## Worked exercise: searching crystals that contain thallium for a given bulk modulus

Our target is a bulk modulus of 31.2 GPa, with a tolerance of 1.0 GPa. The candidates are 11 crystals that contain thallium. We compute their bulk moduli one by one with PET-OMat-S+D3(BJ) in UPET 0.3.1.

We already know the formation energy for every candidate from earlier calculations. They are collected in the following table.

| candidate | formation energy (eV/atom) |
|---|---|
| LiTlC (half-Heusler) | 0.722 |
| CsTlICl (P4mm) | -1.518 |
| Ga2Tl2Se3S (P3m1) | -0.327 |
| Ga3TlGe4Te4 (Cm) | -0.149 |
| Al3Tl3SbAs2P3 (P31m) | -0.052 |
| GaTlTeSe (P-6m2) | -0.237 |
| LuTlPI (R3m) | -1.053 |
| GaTlS2 (P-6m2) | -0.414 |
| GaTlSeS (P-6m2) | -0.353 |
| TlAgHg2Te4 (I-42m) | -0.061 |
| Al3Tl3Sb2AsP3 (P31m) | -0.011 |

For crystals that contain thallium, earlier results link the formation energy to the bulk modulus. A higher formation energy mostly comes with a higher bulk modulus. The search follows this trend.

Step 1: calculate GaTlTeSe. The result is 27.4 GPa. Too low. Next comes TlAgHg2Te4, with a higher formation energy of -0.061 eV/atom. It yields 38.4 GPa. A linear estimate from the last two results suggests a formation energy of about -0.176 eV/atom. Among those left, Ga3TlGe4Te4 is nearest, at -0.149 eV/atom. Its result is 31.8 GPa. That is close enough to 31.2 GPa. This crystal is our answer.